Which of 10 crystals that contain mercury has a band gap of 0.30 eV, within 0.03 eV? We calculate the band gap with PBE+D3(BJ) in GPAW, one candidate at a time. The structures used here were relaxed beforehand with PBE, another method. Before starting, it helps to list what we already know: the mean atomic mass of every candidate.

```
candidate    structure  mean atomic mass (u)
Cd2Hg2SeS3        Amm2                   100
Zn2CdHgS4         P3m1                    72
Zn7HgSe8            Pm                    81
Zn2CdHgSe4       P-42m                    95
Ag3Hg3Sn2         Pmm2                   145
K3ZnHg2Sb3         R32                   105
Zn3HgS4           P3m1                    66
HgCdSe2           P3m1                   118
K2Hg3Ge2Te8         C2                   123
Be3HgS4           P3m1                    44
```

Earlier results tell us something helpful about crystals that contain mercury: those with a higher mean atomic mass mostly have a smaller band gap. We let this guide the search.

The first candidate is K3ZnHg2Sb3, and its band gap comes out as 0.00 eV. Since the value falls short, we look for a lower mean atomic mass. Zn7HgSe8 has 81 u, and its result is 0.67 eV. A linear estimate from the last two results suggests a mean atomic mass of about 94 u. Among the crystals still left, Zn2CdHgSe4 is nearest, at 95 u. Its result is 0.30 eV. This is within the tolerance of the target, so this crystal is the one we were looking for.